## Searching crystals that contain phosphorus for a target minimum direct gap

Among 10 crystals that contain phosphorus, which one has a minimum direct gap of 1.09 eV, within 0.06 eV? We calculate the minimum direct gap one candidate at a time with SCAN in VASP 6.6.1. The crystal structures were relaxed beforehand with PBEsol, and these calculations start from those structures. The table below gives the mean atomic mass, which we already have for each candidate.

| candidate | mean atomic mass (u) |
|---|---|
| In2AsP (I-42d) | 83.9 |
| Al2SbP (R3m) | 51.7 |
| Al2AsP (Cc) | 40.0 |
| AlGaSbP (Pmm2) | 62.4 |
| Rb2Ti2Cu2PN3 (Fmm2) | 46.7 |
| Ba4P2ClF (C2/m) | 83.2 |
| Ga2In2AsP3 (Pmm2) | 67.1 |
| Al2AsP (Pmn2_1) | 40.0 |
| Al2Ga5As6P (R3m) | 63.1 |
| BaMg2P2 (P-3m1) | 49.6 |

What guides the choice is a trend in earlier results for crystals that contain phosphorus: where the mean atomic mass is higher, the minimum direct gap is mostly smaller. We start with Al2AsP (Pmn2_1), and its minimum direct gap comes out as 2.00 eV. The value lies above the target. A crystal with a higher mean atomic mass should help, so Al2Ga5As6P (63.1 u) is next, giving 1.09 eV. With that result, close to 1.09 eV, this crystal is the one the search was looking for.